The aim is to find the biaxial strain in the (110) plane at which TiN (rock salt) has a density of 5.245 g/cm³ to within 0.010 g/cm³, using MEAM in LAMMPS. Only -1, 0, +1 and +2 % can be used as settings for the runs.

A first calculation at 0 % yields 5.395 g/cm³. Stretching a crystal usually lowers its density, as is well established. With the value too high, the search moves to +1 % and obtains 5.320 g/cm³. From the last two runs, a linear estimate gives roughly +2.0 %. The run at +2 %, the closest available, yields 5.245 g/cm³. That falls within the tolerance, which ends the search after three runs.

For reference, the table below gives every run in the order it was made.

```
strain (%)	density (g/cm³)
0	5.395
1	5.320
2	5.245
```